Aim: among 11 crystals that contain cobalt, find one with a transverse speed of sound of 3.222 km/s, within 0.080 km/s. Candidates are calculated one by one with PET-OMat-S in UPET 0.3.1.

The volume per atom of every candidate is already known from earlier calculations. The values are these.

| candidate | structure | volume per atom (Å³) |
|---|---|---|
| TiTaAlCo | Pmmm | 14.895 |
| TaNbCo12Mo2 | P-6m2 | 11.742 |
| Y2CoAg | P4/mmm | 21.450 |
| CoCuAg | P3m1 | 13.643 |
| CoCuPdSn | P3m1 | 16.737 |
| CoRuSi | half-Heusler | 13.844 |
| In8CoCuPd2 | P422 | 20.395 |
| Co3Rh | R-3m | 11.904 |
| CoNiPtSi3 | R3m | 13.891 |
| MnCr2CoB2 | Cm | 9.010 |
| CoCuAg | Imm2 | 13.635 |

Among crystals that contain cobalt, a larger volume per atom has mostly gone with a lower transverse speed of sound in earlier results. The search uses this as a guide, within crystals that contain cobalt. For MnCr2CoB2, the first candidate, the transverse speed of sound is 4.470 km/s. Since the value is too high, CoCuAg (P3m1) is chosen for its larger volume per atom of 13.643 Å³. Its result is 2.179 km/s. Linear estimate from the last two results: a volume per atom of about 11.534 Å³. The closest remaining candidate is TaNbCo12Mo2, at 11.742 Å³. It gives 3.328 km/s. A straight line through the last two results puts the target at a volume per atom of about 11.917 Å³. Of those left, Co3Rh comes nearest (11.904 Å³) and gives 3.266 km/s. Having found the crystal that meets the target, the search stops after four runs.